**Search over biaxial strain in the (001) plane for a wanted density of Zr6TiGeO16 (C2)**

At which biaxial strain in the (001) plane does the density of Zr6TiGeO16 (C2) reach 5.756 g/cm³ within 0.006 g/cm³? Determined by calculations with SevenNet-l3i5+D3(BJ) in SevenNet. Only the settings -3.6, -2.4, -1.2 and 0 % are available for runs.

First run at 0 % gives 5.696 g/cm³. -1.2 % comes next, because the value is too low and stretching a crystal usually lowers its density. It yields 5.716 g/cm³.

A straight line through the last two results points to about -3.6 %. The nearest setting, -3.6 %, gives 5.808 g/cm³. By a straight line through the last two runs, the target lies at about -2.2 %. Run at -2.4 %, the nearest available: 5.756 g/cm³. The search is complete after four runs, as this result lies within tolerance.